## Locating a wanted net spin moment per atom among crystals of space group Fmmm

This entry searches 12 crystals of space group Fmmm for a net spin moment per atom of 0.69 μB within 0.06 μB, calculating one candidate at a time by PBE in Quantum ESPRESSO 7.5.

The density of states near the Fermi level of each candidate is known from earlier calculations and is listed below.

```
candidate    DOS within 0.2 eV of the Fermi level (states/eV per atom)
Fe2Pd                                                              0.9
Fe2Ru                                                              1.0
MnFe2                                                              1.1
SrCo2CO                                                            0.5
MnFe2Co2                                                           1.3
MnFe3Co2Ni2                                                        1.0
FeMo2                                                              0.7
FeCoB                                                              0.7
FeNiB                                                              0.8
Fe4Ni                                                              1.0
FeCo7                                                              1.1
MnFeB                                                              1.0
```

The choice is guided by a trend seen earlier for crystals of space group Fmmm. Where the density of states near the Fermi level is higher, the net spin moment per atom is mostly larger as well.

1. For MnFeB, the first candidate, the result is 0.98 μB.
2. Too high. I therefore pick Fe2Pd, whose density of states near the Fermi level is lower at 0.9 states/eV per atom, and obtain 1.98 μB.
3. Contrary to the rule of thumb, Fe2Pd lands further from the target. The density of states near the Fermi level evidently does not decide everything, and the search goes on. To bring the value down I take SrCo2CO, whose density of states near the Fermi level of 0.5 states/eV per atom is lower. It yields 0.02 μB.
4. The result stays under the target, so the next candidate should have a higher density of states near the Fermi level. For FeMo2, with 0.7 states/eV per atom, I get 0.71 μB.

This crystal meets the target of 0.69 μB, so the search ends here.